The aim is to find the thickness of a film with (010) faces at which the mean nearest-neighbour distance of PtGe2 (Pnnm) reaches 2.5124 Å, within 0.0006 Å. Calculations with PBE in GPAW are used. Only the settings 6.3, 9.4, 12.6 and 15.7 Å are accessible to the calculations.

The first run, at 9.4 Å, gives 2.5039 Å. This lies below the target. To find the direction, a second run is made at 15.7 Å, which gives 2.5126 Å. The result is within tolerance, which ends the search after two runs.